You wanted to know which of the 11 crystals of space group P6_3/mmc has a maximum zone-centre phonon frequency without LO shift of 197.0 cm⁻¹, within 8.0 cm⁻¹. Since the maximum zone-centre phonon frequency without LO shift has to be calculated for one candidate at a time, I ran them one after another with vdW-DF-C09 in SIESTA 5.4.2. The following table gives the mean nearest-neighbour distance of all the candidates, as found in earlier calculations.

```
candidate  mean nearest-neighbour distance (Å)
WSe2                                    2.5560
SrInSn                                  3.0685
TaSe2                                   2.6091
SrGa2P2                                 2.5709
MoS2                                    2.4080
SrAuAs                                  2.8461
SrGaSn                                  2.9392
GaS                                     2.3592
TaTe2                                   2.8069
WTe2                                    2.7462
LaGaAu                                  2.8636
```

Earlier results for crystals of space group P6_3/mmc show that those with a larger mean nearest-neighbour distance mostly have a lower maximum zone-centre phonon frequency without LO shift, and I used this to guide the choice.

The first candidate was SrInSn, with a maximum zone-centre phonon frequency without LO shift of 163.8 cm⁻¹.

The value fell short, so I went on to SrGaSn, whose mean nearest-neighbour distance of 2.9392 Å is smaller. It came out at 196.6 cm⁻¹.

That makes this crystal the one being looked for, and the search stops here.